The volume per atom of AlCo (CsCl type) as a function of strain along [001] under uniaxial stress

For AlCo (CsCl type), we seek the strain along [001] under uniaxial stress at which the volume per atom equals 11.275 Å³ within 0.005 Å³, using PBEsol calculations in VASP 6.6.1. For reference, the available settings are 0, +0.75, +1.5 and +2.25 %, and no others.

At 0 %, the first calculation yields 11.242 Å³. A value that is too low calls for a change of setting, and stretching a crystal usually gives it more volume. The next choice is +0.75 %, with a result of 11.278 Å³. With this, the target of 11.275 Å³ is reached within the tolerance, and no further runs are needed. An interpolation between the runs places an exact value of 11.275 Å³ at roughly +0.687 %.